### Volume per atom of Mg3Zn2Cd3S8 (C2/m) as a function of pressure

The aim was to find the pressure for which the volume per atom of Mg3Zn2Cd3S8 (C2/m) equals 17.757 Å³ within 0.060 Å³. All runs used PBE in VASP 6.6.1. Calculations are available only at the following settings: 0, 1.5, 3, 4.5 and 6 GPa.

The first setting, 0 GPa, gives a value of 18.678 Å³. Because pressure lowers the volume per atom, a value that is too high indicates on which side the target lies. The next run was therefore made at 3 GPa and yielded 18.007 Å³. A straight line through the last two runs reaches the target at about 4.1 GPa. The nearest available setting, 4.5 GPa, gives 17.717 Å³. With the target of 17.757 Å³ reproduced within the tolerance, the search is complete.